The question is which biaxial strain in the (0001) plane brings the volume per atom of NiPdGe (P3m1) to 14.16 Å³, within 0.01 Å³. Calculations with PBE in GPAW answer it. The set of possible settings is limited to -1.6, -0.8, 0, +0.8 and +1.6 %.

Starting at -0.8 % yields 14.29 Å³. Too high. A probe at -1.6 % is needed to find the direction. It yields 14.33 Å³. A straight line through the last two runs reaches the target near +1.80 %. The nearest available setting is +1.6 %. It gives 14.16 Å³. This is close enough to 14.16 Å³. The search is complete.